This search asks at which share of S replaced by Se Cu2HgSiS4 (I-42m) reaches a volume per atom of 20.3 Å³, within 0.2 Å³. The unnamed code with HSE06 supplies the values. The available runs use 0, 25, 50, 75 and 100 %, and nothing lies in between.

The search begins at 0 %, which gives 19.5 Å³.

The search starts at the end of the available range, but the value there is too low. As a result, every remaining candidate lies on one side, and 25 % comes next. It yields 20.3 Å³. This meets the target of 20.3 Å³ within the tolerance, after two runs in total.